Identification of a crystal with a specified formation energy among crystals of four elements

Which of 15 crystals of four elements has a formation energy of -0.4298 eV/atom, within 0.1000 eV/atom? Candidates were calculated one at a time using PBE in SIESTA.

Values of mean nearest-neighbour distance for all candidates, taken from previous calculations, were as follows.

```
candidate    structure  mean nearest-neighbour distance (Å)
AlInBiP           Pmm2                                 2.59
AlGa2SbN2         P3m1                                 2.08
Li3Ni3CuO8        R-3m                                 1.97
Mg4HfSiO8        F-43m                                 1.89
Ba2CaMoO6        Fm-3m                                 2.19
TaNb2WGe4          R3m                                 2.60
Sr2HfRuO6       P4/mbm                                 2.15
Sn3TeSeS            Cm                                 2.90
RbCaInP2         P-4m2                                 2.90
Zn3Cd2SeS4          Cm                                 2.43
La2AgAu4Sn        R-3m                                 3.06
AlAgPt2Mo12       P2/m                                 2.55
V12CdHgGe2        Fm-3                                 2.41
AlGaSbAs           R3m                                 2.56
TaNbMoP3          Amm2                                 2.50
```

Earlier results for crystals of four elements showed that those with a larger mean nearest-neighbour distance mostly had a higher formation energy. This trend was used to choose the next candidate.

The first candidate was Li3Ni3CuO8, with a formation energy of -1.1304 eV/atom. The value was below the target. Sr2HfRuO6 followed, with a larger mean nearest-neighbour distance of 2.15 Å, and yielded -2.7573 eV/atom. The rule of thumb failed for Sr2HfRuO6, whose result moved further from the target. The mean nearest-neighbour distance was clearly not the only influence, and the search proceeded. With the result too low, the search moved to a larger mean nearest-neighbour distance: Sn3TeSeS (2.90 Å), which gave -0.3965 eV/atom. This crystal fulfilled the target, -0.4298 eV/atom, and the search ended after three runs.